Which strain along [110] under uniaxial stress gives MgSe (rock salt) a density of 4.138 g/cm³, within 0.005 g/cm³, is the question here, and calculations with PET-MAD-S 1.6 in UPET settle it. Only the settings -1.5, 0, +1.5 and +3 % enter the calculations, so the answer must come from among them.

We begin at 0 % and obtain 4.176 g/cm³.

The value so far is too high. Since stretching a crystal usually lowers its density, the search moves to +1.5 %, which gives 4.141 g/cm³.

With this result inside the tolerance, the search concludes.